**Which of the crystals that contain molybdenum comes closest to a target mean nearest-neighbour distance**

Which of these 13 crystals that contain molybdenum has a mean nearest-neighbour distance of 2.4132 Å, give or take 0.0200 Å? One candidate at a time, PBE calculations in VASP answer that. Below is the mean atomic mass of each candidate, which is known in advance.

```
candidate	mean atomic mass (u)
CrMoSe6 (Fm-3m)	77.7
NbCoRuMo (Pmmm)	87.2
Mo2N (P6_3/mmc)	68.6
WMo7 (Im-3m)	106.9
TaWMoN3 (P3m1)	83.8
Zr4Mo2NO (P-3m1)	73.4
Mo3Sb2 (R-3m)	106.3
MoO2 (fluorite)	42.6
Nb3CoAgMo3 (R3)	91.7
K3Mo2Cl9 (P6_3/mmc)	44.9
TaAlW4Mo2 (P4/mmm)	141.9
Ti2FeMo (P2/m)	61.9
IrMoO4 (Cmmm)	58.7
```

For crystals that contain molybdenum, earlier results suggest that a higher mean atomic mass usually comes with a larger mean nearest-neighbour distance, so the choice follows that trend. Starting with Nb3CoAgMo3, the result is 2.5484 Å. Too high. Moving to a lower mean atomic mass, the next candidate is CrMoSe6 at 77.7 u, giving 2.4153 Å. This crystal matches 2.4132 Å within tolerance, which ends the search.